This section looks among 16 crystals that contain lithium for one whose Grüneisen parameter lies within 0.03 of 1.69. Each candidate was calculated in turn with PBEsol in Quantum ESPRESSO. The bulk modulus of each candidate is known from earlier calculations and is listed in the following table.

| candidate | structure | bulk modulus (GPa) |
|---|---|---|
| Li2AgPb | F-43m | 48 |
| LiZnSb | half-Heusler | 49 |
| Na3LiTe2 | Pn-3m | 22 |
| LiMg | CsCl type | 26 |
| LiPd2Ge | Heusler | 143 |
| Li2InRh | F-43m | 80 |
| Li2Te | antifluorite | 27 |
| Li2GaPd | F-43m | 77 |
| Li2InAu | F-43m | 63 |
| Li2AgGe | F-43m | 61 |
| Li2GaRh | F-43m | 92 |
| NaLi3Te2 | Pn-3m | 25 |
| LiGa | Fd-3m | 49 |
| Li2AgSn | F-43m | 56 |
| LiInSn | half-Heusler | 41 |
| LiIn2Pd | Heusler | 83 |

For crystals that contain lithium, earlier results indicate that the Grüneisen parameter is mostly larger where the bulk modulus is higher. I chose the candidates accordingly.

1. A first calculation for LiMg gave 1.27.
2. To bring the value up, I chose Li2InAu, whose bulk modulus is higher at 63 GPa. Its result was 1.69.

Its value matches the target of 1.69 within the tolerance, so this is the crystal I was looking for.